Which of 15 crystals of space group Cm has a density of 9.9 g/cm³, within 0.1 g/cm³? To answer this, candidates are calculated one after another using PBE in Quantum ESPRESSO 7.5.

The mean atomic mass is already known for every candidate and is listed below.

| candidate | mean atomic mass (u) |
|---|---|
| LaY5O9 | 48.5 |
| Y2HfTiO7 | 46.9 |
| ZrHf2SnO8 | 57.9 |
| Al4AsP3 | 34.5 |
| Si3GeC6 | 22.9 |
| MgZn2Cd2CoO6 | 44.6 |
| KScCd2F8 | 38.4 |
| Y2ScGaN4 | 43.6 |
| Be5CdO6 | 21.1 |
| GaIn2As3 | 87.4 |
| Ga4B3P7 | 37.7 |
| CdRh2Ge2Pb | 111.8 |
| Ga5InP6 | 54.1 |
| InAlSb2 | 96.3 |
| Cd4Se3S | 89.8 |

The choice is guided by earlier results for crystals of space group Cm, in which a higher mean atomic mass usually accompanies a higher density.

A first calculation, for KScCd2F8, returns 3.3 g/cm³. The result lies below the target. The next choice, CdRh2Ge2Pb, has a higher mean atomic mass of 111.8 u and gives 9.9 g/cm³. This crystal is therefore the one being looked for.